At which thickness of a film with (001) faces does the mean nearest-neighbour distance of FeB (Cmcm) reach 1.9403 Å, within 0.0006 Å? This question is answered by calculations with PET-OMat-S in UPET 0.3.1. Runs are available at 5.9, 7.4, 8.8 and 10.3 Å and at no other settings.

The run at 5.9 Å serves as a starting point and gives 1.9261 Å. An extreme setting was tried first. Its result falls short of the target, which leaves settings on one side only. Next: 8.8 Å, with 1.9420 Å. The target is bracketed by the runs at 5.9 Å and 8.8 Å. A run at 7.4 Å, which lies between them, gives 1.9405 Å. This result lies within the tolerance of the target, and the search ends here.